The task is to find, among 11 crystals that contain aluminium, a crystal with a minimum direct gap of 1.66 eV, give or take 0.20 eV. Calculations with PBE+D3, carried out in CP2K 2026.2, are made for one candidate after another. Before the search begins, it helps to recall the volume per atom of each candidate, which earlier calculations have already provided. These values are given in the following table.

| candidate | structure | volume per atom (Å³) |
|---|---|---|
| AlGa2InP4 | P-4m2 | 21.87 |
| AlGa2SbAs2 | Cm | 25.36 |
| AlInCu2Se4 | I-4 | 23.17 |
| Al2InP2N | I-4m2 | 17.84 |
| GaAlN2 | P3m1 | 11.09 |
| Al2SiO5 | C2/c | 8.58 |
| LaAlO3 | R-3c | 11.01 |
| AlGa4As5 | R3m | 23.29 |
| Al2S3 | C2/m | 18.74 |
| AlHO2 | Cmc2_1 | 7.98 |
| MgAl2C2 | P-3m1 | 11.34 |

For crystals that contain aluminium, earlier results suggest that the volume per atom and the minimum direct gap tend to move in opposite directions: a larger volume per atom mostly comes with a smaller minimum direct gap. This guides the choice of candidates. The search begins with AlGa2InP4, which yields 1.35 eV. That result is too low, so a crystal with a smaller volume per atom comes next: Al2S3, whose volume per atom is 18.74 Å³. It gives 1.61 eV. With that, the search is over, since this crystal matches the target within the tolerance after two runs.